I now ask what biaxial strain in the (001) plane brings the band gap of KLaSn2O6 (P4/mmm) to 1.306 eV, allowing a tolerance of 0.020 eV. To find out, I carried out a series of PBEsol calculations in GPAW. Calculations are available only at the following settings: 0, +0.8, +1.6 and +2.4 %.

At 0 %, the starting point, the result is 1.562 eV. I began at one end of the range of settings, and the result there was too high. All remaining candidates lie on the opposite side, so the second run uses +1.6 %. It gives 1.313 eV. That is close enough to 1.306 eV, and the search is complete.